## Tuning the density of SrTiO3 (cubic perovskite) by varying the strain along [001] under uniaxial stress

A value of the strain along [001] under uniaxial stress is looked for at which the density of SrTiO3 (cubic perovskite) lies within 0.01 g/cm³ of 5.21 g/cm³. The calculations are done in UPET 0.3.1 with PET-OMAD-S. Calculations can be run only at the following settings: -1, 0, +1 and +2 %.

First, the calculation is run at 0 %, giving 5.18 g/cm³. The result obtained so far is too low. This can be corrected by using the fact that stretching a crystal usually lowers its density. On that basis -1 % is chosen, giving 5.21 g/cm³. This is within the tolerance, so the search is complete.